Among 13 crystals that contain potassium, one with a volume per atom of 15.011 Å³ is sought. The tolerance is 0.900 Å³. Calculations use PBE in SIESTA and cover one candidate per run. The following table gives each candidate with its mean atomic mass, known beforehand.

\begin{tabular}{lr}
\hline
candidate & mean atomic mass (u) \\
\hline
KScRu2O6 (P4/mmm) & 38.22 \\
K3GaO3 (C2/m) & 33.57 \\
CsK3Cl4 (Pm-3m) & 49.00 \\
K2Se (antifluorite) & 52.39 \\
K2AgWF6 (Fm-3m) & 48.39 \\
KLaZr2O6 (Pmm2) & 45.64 \\
KNbSe2 (P6\_3/mmc) & 72.49 \\
KNbO3 (P4mm) & 36.00 \\
K2AlF5 (P4/mmm) & 25.02 \\
KCaCO3F (P-6m2) & 22.60 \\
CsKTl2F6 (F-43m) & 69.48 \\
KCoF3 (P4/mmm) & 31.01 \\
K2LiScCl6 (Fm-3m) & 34.28 \\
\hline
\end{tabular}

The choice of candidates relies on earlier results for crystals that contain potassium. There, the volume per atom mostly rises with the mean atomic mass. Those with a higher mean atomic mass mostly have a larger volume per atom.

KNbO3 is calculated first. It gives 13.323 Å³.

Too low. The next pick is KLaZr2O6, whose mean atomic mass is higher, at 45.64 u. It gives 14.457 Å³.

KLaZr2O6 meets the target with 14.457 Å³. The search took two runs.